Which of the crystals of two elements has the wanted density

The question is which of 9 crystals of two elements has a density of 4.89 g/cm³, within 0.10 g/cm³. I calculated the density with r2SCAN+D3(BJ) in VASP, one candidate at a time.

Here are the candidates with their known mean atomic mass:

\begin{tabular}{lr}
\hline
candidate & mean atomic mass (u) \\
\hline
BiS2 (Pa-3) & 91 \\
In2Te3 (C2/m) & 122 \\
TiSe2 (CdI2 type) & 69 \\
LiCl (wurtzite) & 21 \\
LaP (rock salt) & 85 \\
C5Br4 (P2\_1/c) & 42 \\
CuI (wurtzite) & 95 \\
InBr3 (C2/m) & 89 \\
GaSe (C2/m) & 74 \\
\hline
\end{tabular}

What helps here is that, in earlier results for crystals of two elements, a higher mean atomic mass has mostly come with a higher density. So the mean atomic mass can guide which one to check. Starting with C5Br4, the calculated density is 3.29 g/cm³. Since the result is below the target, I picked a crystal with a higher mean atomic mass, GaSe with 74 u, and got 4.92 g/cm³. GaSe meets the target with 4.92 g/cm³, against 4.89 g/cm³, after two runs.